# Search among crystals of four elements for a set band gap

This memo tracks a search over 8 crystals of four elements. Target band gap: 2.4 eV, within 0.1 eV. Runs use LDA in VASP, one crystal at a time. Geometry relaxation was done with a different method, PBEsol, before these calculations.

For every candidate, the mean atomic mass is known in advance. It is given below.

\begin{tabular}{lr}
\hline
candidate & mean atomic mass (u) \\
\hline
Na2Zn2TeC (Pmm2) & 53 \\
CoPtSiGe (P4mm) & 89 \\
LaNbSi2O8 (I-4m2) & 35 \\
Ba2Hf2S3O3 (Fmmm) & 78 \\
LuFeBC (P4mm) & 63 \\
Ba2TiSnO6 (Pmm2) & 54 \\
MgHg4Te3Se2 (I-4m2) & 137 \\
ZnCdGe4O10 (Amm2) & 39 \\
\hline
\end{tabular}

Earlier results on crystals of four elements are used here. In that group, the band gap is mostly smaller where the mean atomic mass is higher.

We start with MgHg4Te3Se2. Result: 0.0 eV.

The value falls short. A crystal with a lower mean atomic mass should help. Na2Zn2TeC, at 53 u, gives 0.2 eV.

Too low, so we look for a lower mean atomic mass. LaNbSi2O8 has 35 u. It gives 2.3 eV.

This crystal fits the target 2.4 eV. The search ends here, after three runs.